This memo describes a search among 14 crystals that contain gallium for one with a formation energy of -0.168 eV/atom, within 0.010 eV/atom. Candidates are calculated one by one with PET-OMat-S+D3(BJ) in UPET.

Earlier calculations provide the volume per atom for each candidate. These values are given in the following table.

```
candidate        structure  volume per atom (Å³)
ScGaIn2N4              R3m                 11.55
GaAlAs2              I-42d                 22.86
Ga2InAs3              P3m1                 24.82
Ga4SbAs3            P6_3mc                 24.35
GaIn2Sb3            Cmc2_1                 32.82
Ga7Sb3As4              R3m                 25.44
GaAs           zinc blende                 22.97
Ga3In2N5               R3m                 13.18
Ga2B3PN4              Imm2                  9.04
Ga2InN3               P3m1                 12.89
AlGaInSbAs2             Pm                 26.67
Ga8TeSe6S               Cm                 24.76
AlGa2AsP2               Cm                 21.04
Al2GaIn3Se3S3           Cm                 25.12
```

For crystals that contain gallium, earlier results indicate that the formation energy is mostly higher where the volume per atom is larger. This trend is used to select the next candidate.

The search begins with ScGaIn2N4. Its formation energy is calculated as -0.480 eV/atom. Since the result falls short of the target, the next candidate should have a larger volume per atom. This is Ga8TeSe6S (24.76 Å³), which gives -0.534 eV/atom. The value for Ga8TeSe6S departs from the target in the direction opposite to that expected. Factors other than the volume per atom are therefore involved. The search is continued. To raise the result, the next crystal has a larger volume per atom: GaIn2Sb3, at 32.82 Å³. Its calculation gives -0.045 eV/atom. Since the result exceeds the target, the next candidate should have a smaller volume per atom. This is AlGaInSbAs2 (26.67 Å³), which gives -0.172 eV/atom. The search is therefore complete, with this crystal as the result after four runs.